# Picking a crystal by density of states near the Fermi level among crystals that contain lead

Here's a search through 15 crystals that contain lead for a density of states near the Fermi level of 0.570 states/eV per atom (tolerance 0.020 states/eV per atom). Each density of states near the Fermi level is an r2SCAN calculation in the unnamed plane-wave code, done one candidate at a time.

The table below lists the mean nearest-neighbour distance of each candidate, as known from earlier calculations.

| candidate | mean nearest-neighbour distance (Å) |
|---|---|
| SiPb (NiAs type) | 2.94 |
| YPt2PbP (P4/nmm) | 2.66 |
| Si5Sn2Pb (Cm) | 2.49 |
| Si3GePb2 (F222) | 2.69 |
| Ti2NbPbO6 (P4/mmm) | 2.08 |
| ZnCu2PbSe4 (I-4) | 2.45 |
| ThRu2Pb2 (I4/mmm) | 2.81 |
| Ti2Pb2P3Cl3 (P-6m2) | 2.63 |
| CdAg2PbTeS3 (Cm) | 2.57 |
| ZnPb3 (Fm-3m) | 3.31 |
| NbRuPb2O6 (P4/mmm) | 2.13 |
| HfAg2PbO4 (P-3m1) | 2.11 |
| ZnIn2PbO6 (P-6m2) | 2.07 |
| Ac2ZnPb (Heusler) | 3.51 |
| InAu2Sn2Pb (R3m) | 2.87 |

Earlier results for crystals that contain lead show that a larger mean nearest-neighbour distance mostly goes with a higher density of states near the Fermi level, so that's a useful guide for picking the next candidate. NbRuPb2O6 comes first, at 0.213 states/eV per atom. That's too low, so next is a crystal with a larger mean nearest-neighbour distance: SiPb, at 2.94 Å. It gives 0.556 states/eV per atom. This crystal fits 0.570 states/eV per atom, which means the search is over after two runs.